We searched for the biaxial strain in the (100) plane that brought the mean nearest-neighbour distance of Ni2Ge (Pnma) to 2.3605 Å, within 0.0020 Å, using WC calculations performed with SIESTA. The grid of settings comprised -3, -2, -1 and 0 % only.

Starting at 0 %, we obtained 2.3726 Å. The run so far had given a value that was too high. The next setting, -2 %, was taken on the side indicated because stretching a crystal usually moves its atoms apart. It yielded 2.3461 Å. A straight line through the last two runs reached the target at about -0.9 %. The nearest available setting was -1 %, which gave 2.3603 Å. With this result inside the tolerance, the search ended.

In the order of execution, the runs described in this section were as follows.

| strain (%) | mean nearest-neighbour distance (Å) |
|---|---|
| 0 | 2.3726 |
| -2 | 2.3461 |
| -1 | 2.3603 |